For Al4InAs2P3 (R3m), the biaxial strain in the (0001) plane is varied until the calculated mean nearest-neighbour distance equals 2.4228 Å within 0.0007 Å. All runs use PBE in VASP 6.6.1. Calculations are available only at the settings 0, +0.8, +1.6 and +2.4 %.

Starting at +1.6 %, the calculation produces 2.4266 Å.
At this stage the value was too high. It is known that stretching a crystal usually moves its atoms apart. The search therefore turned to +0.8 %, and the result was 2.4225 Å.
The result falls within the tolerance, which ends the search after two runs.